Using PBEsol in VASP, we will calculate the mean nearest-neighbour distance of 9 crystals of space group P4/m one by one until we find one at 2.917 Å, allowing a deviation of 0.030 Å. As a starting point, the known mean atomic mass of every candidate is listed in the table below.

| candidate | mean atomic mass (u) |
|---|---|
| Sr2TiSnO6 | 43.8 |
| HfTi5Ge4 | 70.8 |
| Na8PtIrO8 | 38.8 |
| Sr2HfSnO6 | 56.8 |
| SrHfB4C4 | 35.7 |
| SrTiB4C4 | 22.7 |
| SrZrB4C4 | 27.0 |
| Rb2SnPbCl6 | 71.0 |
| Sr2ZrTiO6 | 41.0 |

Among crystals of space group P4/m, those with a higher mean atomic mass have mostly shown a larger mean nearest-neighbour distance in earlier results. That rule guides the choice here.

As a first try, HfTi5Ge4 gives 2.589 Å.

That falls short, so the next candidate is Rb2SnPbCl6, with a higher mean atomic mass of 71.0 u. Its result is 2.907 Å.

Here we have found the crystal we wanted, after two runs.